The aim is to find the pressure at which the static permittivity of Mg3ZnO4 (Pm-3m) reaches 10.6, to within 0.2. This is determined from calculations with PBEsol in VASP. Calculations are available only at 0, 5, 10, 15 and 20 GPa.

The first run, at 0 GPa, gives 12.7. A value above the target from the first run, taken at an end of the range, leaves only one direction open. Next in that direction is 10 GPa, with a result of 10.7. The result is within the tolerance, and no further runs are needed.